**GeO2 (rutile): volume per atom against pressure**

At what pressure does the volume per atom of GeO2 (rutile) reach 9.85 Å³, within 0.02 Å³? To be settled by PBE calculations in the unnamed plane-wave code. Only -2, -1, 0, 0.3, 0.7, 1.5, 3, 5, 7.5 and 10 GPa can be run, and nothing else is available.

The first calculation, at 0 GPa, comes out at 9.75 Å³.

The result is too low, and pressure lowers the volume per atom. Moved to -1 GPa accordingly, which gives 9.80 Å³.

The last two runs, joined by a straight line, meet the target at roughly -2.00 GPa. Using -2 GPa, the nearest available, gives 9.85 Å³.

Inside the tolerance, so search finished. Total: three runs.